Selection of a crystal by mean nearest-neighbour distance from crystals of space group P-6m2

Which of 13 crystals of space group P-6m2 has a mean nearest-neighbour distance of 2.5362 Å, within 0.0100 Å? To answer this, PBE+D3(BJ) calculations in GPAW were run for one candidate at a time. The table below gives the known mean atomic mass of every candidate.

```
candidate,mean atomic mass (u)
Mo2SeS3,61.2
NbReS4,67.9
VBiSe2O2,75.0
MoPF,48.6
TaVSe4,91.3
TaFeP2Cl2,61.6
TaSbP2Cl2,72.6
TiWSe4,91.3
WMoN2F2,57.6
NbSe2,83.6
MnCdAsCl,69.4
NbReTe2S2,99.7
VWP2Cl2,61.3
```

Earlier data on crystals of space group P-6m2 linked a higher mean atomic mass with a larger mean nearest-neighbour distance in most cases. This relation, limited to crystals of space group P-6m2, directed the search.

The search began with NbReTe2S2, which gave 2.5874 Å. Above target, so the search moved to a lower mean atomic mass: TaVSe4 (91.3 u) gave 2.5408 Å. It matched 2.5362 Å within the tolerance, which identified it as the crystal looked for. The search took two runs.